We search 11 crystals of three elements for one with a maximum zone-centre phonon frequency without LO shift of 787.3 cm⁻¹, within 20.0 cm⁻¹. One candidate at a time is calculated with r2SCAN in the unnamed plane-wave code.

From earlier calculations, the mean nearest-neighbour distance of every candidate is already known:

```
candidate,structure,mean nearest-neighbour distance (Å)
CaClF,P6_3/mmc,2.52
NbAlO4,Pbcn,1.88
KTaO3,R-3,2.07
YHO2,Pmn2_1,1.48
Na3TaSe4,I-43m,2.65
ThLi2N2,P-3,2.11
Sc3AlN4,P4/mmm,2.12
InCu2Sb,P-6m2,2.60
Ti2N2O,Cmc2_1,1.85
TiCo6Mo,P-6m2,2.44
Cd4Bi2O,I4/mmm,2.50
```

For crystals of three elements, earlier results give a useful rule: when the mean nearest-neighbour distance is larger, the maximum zone-centre phonon frequency without LO shift is mostly lower. The choice below follows this rule. First, CaClF is calculated. The result is a maximum zone-centre phonon frequency without LO shift of 349.7 cm⁻¹. This is too low, so the next candidate should have a smaller mean nearest-neighbour distance. We take TiCo6Mo, whose mean nearest-neighbour distance is 2.44 Å. It gives 315.6 cm⁻¹. The result for TiCo6Mo moved away from the target, against the rule of thumb. So the mean nearest-neighbour distance does not decide everything. The search continues. To raise the result, we choose a smaller mean nearest-neighbour distance. The candidate Sc3AlN4 (2.12 Å) gives 773.8 cm⁻¹. This result is within the tolerance, so this is the crystal being sought.